Selecting one of the crystals that contain aluminium by its minimum direct gap

Aim: to find which of 12 crystals that contain aluminium has a minimum direct gap of 1.994 eV, within 0.200 eV. The minimum direct gap is calculated with vdW-DF-C09 in SIESTA 5.4.2, one candidate at a time. The candidates with their known mean atomic mass are as follows.

```
candidate,mean atomic mass (u)
HfAlGaMoO8 (Cm),41.6
Al2O3 (P3_121),20.4
AlBP2 (P-6m2),24.9
Al2Cu2SeS3 (C2),44.5
Al2GaB3N6 (Cm),20.0
Al4SbAs3 (Amm2),56.8
AlBO3 (R-3c),17.2
InAlN2 (P3m1),42.5
Al3Sb2P (P3m1),59.2
ScAlO3 (R3c),24.0
AlB3PN3 (Cm),16.6
Al2TeSe (P6_3mc),65.1
```

Within crystals that contain aluminium, the mean atomic mass and the minimum direct gap have so far tended to move in opposite directions, those with a higher mean atomic mass mostly having a smaller minimum direct gap. This informs the selection. The calculation of Al2TeSe, as first candidate, yields 1.295 eV. Too low. Moving to a lower mean atomic mass, the search takes Al4SbAs3, whose mean atomic mass is 56.8 u, and obtains 0.833 eV. Al4SbAs3 does not follow the working rule: its result lies further from the target. The mean atomic mass cannot be the whole story, so the search proceeds. Since the value lies below the target, Al2Cu2SeS3 is chosen for its lower mean atomic mass of 44.5 u. Its result is 1.755 eV. The last two results, taken on a straight line, point to a mean atomic mass of about 41.3 u. The next candidate is therefore HfAlGaMoO8 (41.6 u), giving 1.820 eV. That identifies the crystal in question, and the search stops here.